**Search over share of Li replaced by Na for a target density of Li2O (antifluorite)**

The aim is to find the share of Li replaced by Na at which Li2O (antifluorite) has a density of 2.22 g/cm³ to within 0.02 g/cm³. Each run is a PBEsol calculation in Quantum ESPRESSO. Only 0, 25, 50, 87.5 and 100 % can be used as settings for the runs.

A first calculation at 25 % returns 2.11 g/cm³.

This is too low, and one run does not show which way to go. A second run at 87.5 % gives 2.38 g/cm³.

A straight line through the two latest results crosses the target at roughly 50 %. With 50 % as the nearest available setting, the run gives 2.21 g/cm³.

This is within the tolerance, so the search ends after three runs.